Screening of crystals that contain nitrogen for a given band gap

The question is which of 13 crystals that contain nitrogen has a band gap of 2.308 eV, within 0.100 eV. The band gap is calculated for one candidate at a time with LDA in SIESTA 5.4.2.

The table below lists the mean nearest-neighbour distance of each candidate, as obtained in earlier calculations.

\begin{tabular}{lrr}
\hline
candidate & structure & mean nearest-neighbour distance (Å) \\
\hline
AlN & rock salt & 2.008 \\
ZrInN2 & P4/nmm & 2.270 \\
ScAlGaN3 & P3m1 & 2.094 \\
Zr4Hf3N7 & C2/m & 2.235 \\
Ta2VN3 & R32 & 2.141 \\
Al2B2AsN3 & Cm & 1.626 \\
Ga2AsN & P3m1 & 2.084 \\
MgCN2 & P6\_3/mmc & 1.474 \\
AsNO & Cc & 1.766 \\
YSc2Ga2N5 & R3m & 2.193 \\
TaNbN & P4/nmm & 2.192 \\
AlB2N3 & Fmm2 & 1.514 \\
Al3GaB2N6 & Cm & 1.639 \\
\hline
\end{tabular}

Earlier results for crystals that contain nitrogen show that those with a larger mean nearest-neighbour distance mostly have a smaller band gap. This guides the choice of candidates.

For TaNbN, the first candidate, the result is 0.000 eV. Because the result lies below the target, the choice falls on a crystal with a smaller mean nearest-neighbour distance, namely AsNO (1.766 Å). The calculated value is 2.119 eV. A straight line through the last two results puts the target at a mean nearest-neighbour distance of about 1.728 Å. Of the remaining candidates, Al3GaB2N6 comes closest (1.639 Å), and it gives 2.051 eV. The result for Al3GaB2N6 moved away from the target, contrary to the rule of thumb, which shows that the mean nearest-neighbour distance is not the only factor. The search continues. Because the result lies below the target, the choice falls on a crystal with a smaller mean nearest-neighbour distance, namely Al2B2AsN3 (1.626 Å). The calculated value is 0.000 eV. Contrary to the rule of thumb, the calculation for Al2B2AsN3 moved the result away from the target. The mean nearest-neighbour distance is thus not all that matters, and further candidates are examined. As the value is too low, a candidate with a smaller mean nearest-neighbour distance is selected, namely MgCN2, with 1.474 Å. Its result is 3.287 eV. On a linear estimate from the last two results, the target corresponds to a mean nearest-neighbour distance of about 1.519 Å. The nearest remaining candidate is AlB2N3, with 1.514 Å. It gives 2.348 eV. With this result inside the tolerance, the search identifies this crystal as the one sought.